At which biaxial strain in its plane does the minimum direct gap of PdPtSe2S2 (single layer) come to 1.001 eV, within 0.005 eV? This question is answered here with AM05 calculations in SIESTA. Only the settings -0.8, 0, +0.8 and +1.6 % were available for the runs.

The first run, at 0 %, gives 1.073 eV.

As the value so far is too high and one run gives no direction, a second calculation at -0.8 % was carried out, with the result 1.110 eV.

A linear estimate from the last two runs puts the target near +1.56 %, so I chose the nearest available setting, +1.6 %, where the result is 1.002 eV.

With 1.002 eV at +1.6 %, the target of 1.001 eV is met, and the search was completed in three runs.